The lattice parameter c of Al2GaInO6 (R3) as a function of pressure: locating a target value

At what pressure does the lattice parameter c of Al2GaInO6 (R3) reach 13.5057 Å, to within 0.0100 Å? We answer this with WC calculations in SIESTA 5.4.2. Since calculations could be done at 0, 2.5, 5 and 7.5 GPa only, the question must be answered among these values.

Starting at 0 GPa, we find 13.5741 Å.

5 GPa is the next choice: the value is too high, and pressure usually shortens the lattice parameters. It yields 13.4404 Å.

Fitting a straight line to the last two runs puts the target at about 2.6 GPa. We take 2.5 GPa, as close as we can get, and find 13.5067 Å.

Since this is within the tolerance of the target value, the search is complete after three runs.